Matching a wanted estimated Vickers hardness within crystals that contain indium

Candidates come from a set of 12 crystals that contain indium, and PET-OMat-S+D3(BJ) calculations in UPET 0.3.1 give the estimated Vickers hardness of each in turn until one reaches 6.06 GPa, within 0.10 GPa. Earlier calculations provide the following values of the bulk modulus for the candidates.

| candidate | bulk modulus (GPa) |
|---|---|
| Ga5InSb6 (P3m1) | 48 |
| AlGaIn2Sb3As (Amm2) | 50 |
| Ga4In3Sb7 (R3m) | 43 |
| AlGa2In3As6 (P3m1) | 61 |
| Al2In4As3P3 (Cm) | 64 |
| In5As4P (Cm) | 56 |
| AlGaInAs3 (P1) | 64 |
| GaInBP3 (P3m1) | 88 |
| Al2InSbAs2 (Imm2) | 60 |
| In3AsP2 (Pmm2) | 61 |
| Al2Ga2InN5 (Cm) | 173 |
| Al3InSbAsP2 (Pm) | 67 |

The choice follows a trend in earlier results for crystals that contain indium: where the bulk modulus is higher, the estimated Vickers hardness is mostly higher as well. We start with In5As4P, which gives 3.97 GPa. Too low, so we turn to GaInBP3, whose bulk modulus of 88 GPa is higher. It gives 4.38 GPa. Since the value is too low, the next choice is Al2Ga2InN5, with a higher bulk modulus of 173 GPa. The calculation returns 14.81 GPa. After three runs, the search stops without a crystal that meets the target of 6.06 GPa. The trend in the results and the guiding rule point to bulk modulus between 88 GPa and 173 GPa. No remaining candidate lies in that interval. GaInBP3 comes closest, with 4.38 GPa.